Strain along a shortest lattice vector under uniaxial stress required for a target electron affinity in WMo3S8 (single layer)

This entry documents a search for the strain along a shortest lattice vector under uniaxial stress at which WMo3S8 (single layer) attains an electron affinity of 4.40 eV (tolerance 0.01 eV), using PBEsol in GPAW. Results exist for the settings 0, +1.5, +3 and +4.5 % only. Intermediate settings were not computed.

Starting at 0 %, the value obtained is 4.12 eV. A value that is too low at the outermost setting leaves only one direction open. This was the outcome of the first run, and the search continued with +1.5 %, which gave 4.21 eV. A linear estimate from the last two results places the target near +4.7 %. The closest setting, +4.5 %, gives 4.40 eV. The search therefore ends, having required three runs in total.